Reaching a target volume per atom for IrWO4 (Cmmm) by varying the biaxial strain in the (100) plane

Using UPET with PET-OMAD-S, we search for the biaxial strain in the (100) plane at which the volume per atom of IrWO4 (Cmmm) comes to 11.04 Å³ within 0.02 Å³. The calculations are limited to a fixed set of settings, namely -1, -0.5, 0, +0.5 and +1 %.

At 0 %, the starting point, the result is 10.96 Å³.

So far the value is too low. Since stretching a crystal usually gives it more volume, the next run moves to the side that this points to, with +0.5 %, and gives 11.04 Å³.

This is close enough to the target of 11.04 Å³, within the tolerance, and the search ends after two runs.